Using PBE+D3(BJ) in SIESTA, we look for the strain along [1-100] under uniaxial stress that brings the band gap of AlGa4In3Se8 (P3m1) to 0.59 eV, within 0.01 eV. The set of allowed settings is limited to -1, 0, +1 and +2 %.

At 0 %, the first run gives a value of 0.67 eV. That is too high. To find out which way to move, a second run at +2 % is needed. It gives 0.50 eV. If we draw a straight line through the last two results, it meets the target at roughly +0.9 %. We use the closest setting, +1 %, and obtain 0.59 eV. This meets the tolerance, and the search finishes.